The density of NiPdGe2 (P2_1/m) as a function of the biaxial strain in the (001) plane

A search was made for the biaxial strain in the (001) plane at which the density of NiPdGe2 (P2_1/m) equals 8.678 g/cm³ to within 0.008 g/cm³, using PET-MAD-S 1.6 as implemented in UPET 0.3.1. Calculations are available only at -1, -0.5, 0, +0.5 and +1 %, so the search is confined to these settings.

A first run at 0 % produces 8.718 g/cm³.

It is known that stretching a crystal usually lowers its density. As the result so far was too high, the search continued with +1 %, yielding 8.644 g/cm³.

The straight line connecting the two latest results crosses the target at about +0.54 %, and the nearest available choice, +0.5 %, gives 8.681 g/cm³.

This is close enough to the target of 8.678 g/cm³, and the search ended after three runs.